Target volume per atom for CsGeI2Br (Pmmm): scan of biaxial strain in the (001) plane

The volume per atom of CsGeI2Br (Pmmm) is to reach 39.632 Å³ within 0.100 Å³. The biaxial strain in the (001) plane needed is found by calculations with r2SCAN in VASP. Calculations can be run at -1, 0, +1 and +2 % and at no other settings.

At 0 % the value is 39.395 Å³. +2 % comes next, because the value is too low and stretching a crystal usually gives it more volume. It yields 40.483 Å³.

Since the target falls between the runs at 0 % and +2 %, +1 % is next. It gives 39.929 Å³. Between 0 % and +1 % the result passes 39.632 Å³, but neither setting is close enough. Best available: 0 %, 39.395 Å³. Estimated crossing by linear interpolation: about +0.4 %.

The runs described above, in order:

| strain (%) | volume per atom (Å³) |
|---|---|
| 0 | 39.395 |
| 2 | 40.483 |
| 1 | 39.929 |